Picking out one of the crystals that contain titanium by its minimum direct gap

We're looking among 15 crystals that contain titanium for one with a minimum direct gap of 0.41 eV, to within 0.08 eV. We work through them one by one, using rVV10 in the unnamed plane-wave code. Let's start from what we have: the volume per atom of every candidate, known from earlier calculations.

| candidate | structure | volume per atom (Å³) |
|---|---|---|
| Ba3ZrTi2O9 | Cmm2 | 14.01 |
| TiPtSe2S2 | P2/m | 21.35 |
| Ba2TiSnO6 | P4/mmm | 13.90 |
| ZrTiS6 | Pm | 20.30 |
| TiO2 | R3m | 11.58 |
| Hf3TiSe3S5 | P3m1 | 23.11 |
| Ca2TiSnO6 | P4mm | 13.64 |
| HfTiS6 | Pm | 20.10 |
| TiGeTe6 | C2/m | 30.83 |
| TiGeO3 | R-3 | 14.15 |
| Sr2TiSnO6 | P4/mmm | 13.12 |
| Zr3TiSe3S5 | P3m1 | 23.34 |
| TiSn3Se3S5 | P3m1 | 23.92 |
| HfTiO6 | Pm | 11.10 |
| Ba3HfTi2O9 | Cmm2 | 13.92 |

In crystals that contain titanium, the trend from earlier results is that the minimum direct gap is mostly smaller where the volume per atom is larger. We'll let that guide the choice.

We start with Ca2TiSnO6, and its minimum direct gap comes out at 2.59 eV. The value being too high, the search turns to TiGeTe6, which has a larger volume per atom (30.83 Å³). Its calculated value is 0.32 eV. Too low. Next is TiSn3Se3S5, whose volume per atom is smaller at 23.92 Å³, and it gives 0.37 eV. That's within the tolerance of the target, so we have found our crystal.